Target: a minimum direct gap of 0.14 eV for ZnTe (P6_422), within 0.02 eV. Setting to vary: biaxial strain in the (0001) plane. Each value is calculated with LDA in CP2K. Runs are possible only at 0, +0.75, +1.5 and +2.25 %.

The search begins at +1.5 %, where the value is 0.29 eV.

The result lies above the target. To see which way to move, we run at +2.25 %. The value there is 0.15 eV.

The tolerance is met, and no further run is needed.